### Picking a candidate from crystals that contain cadmium with a given Debye temperature

The question is which of 8 crystals that contain cadmium has a Debye temperature of 194.70 K, within 3.00 K. The Debye temperature is calculated with LDA in the unnamed code, one candidate at a time. Here are the candidates with their mean atomic mass, which is known beforehand.

| candidate | structure | mean atomic mass (u) |
|---|---|---|
| Zn3CdTe4 | P-43m | 102.4 |
| Mg2ZnCd2HgTe6 | C2 | 108.8 |
| Zn5CdS5O | P3m1 | 51.3 |
| CdTe | zinc blende | 120.0 |
| CdO | wurtzite | 64.2 |
| Mg5CdTe6 | C2 | 83.3 |
| Zn2Cd2Te3Se | R3m | 102.2 |
| ZnCdTe2 | P-4m2 | 108.2 |

Among crystals that contain cadmium, a higher mean atomic mass has mostly gone together with a lower Debye temperature in earlier results, and we can use that to pick candidates. The calculation for CdTe, the first candidate, gives 166.16 K. Too low. A lower mean atomic mass should help, so Zn2Cd2Te3Se is next, with a mean atomic mass of 102.2 u, and it gives 195.47 K. So this crystal is the one, found after two runs.